### PtS (P4_2/mmc) and the biaxial strain in the (001) plane needed for a target volume per atom

We look for the biaxial strain in the (001) plane that brings the volume per atom of PtS (P4_2/mmc) to 18.52 Å³, within 0.04 Å³, using PBEsol calculations in VASP 6.6.1. Only the settings -2, -1, 0, +1 and +2 % are available for calculation.

A first calculation at 0 % yields 18.31 Å³.

The current value is too low. It is known that stretching a crystal usually gives it more volume, so the search shifts to +1 % and finds 18.52 Å³.

This one is within the tolerance, and the search finishes.